The aim of this part is to find the pressure at which the band gap of AlB3N4 (R3m) reaches 0.49 eV, to within 0.01 eV, using LDA calculations in CP2K. The geometries were not relaxed as part of these calculations, but had been relaxed beforehand with rVV10. Only the settings 0, 0.5, 1 and 1.5 GPa were available for the runs.

The first run, at 0 GPa, gives 0.37 eV. A value below the target was obtained in the first run, which used a setting at one end of the range. The search is therefore continued on the one remaining side, with 1 GPa. The result is 0.49 eV. Since this result lies within the tolerance, the search was complete after two runs.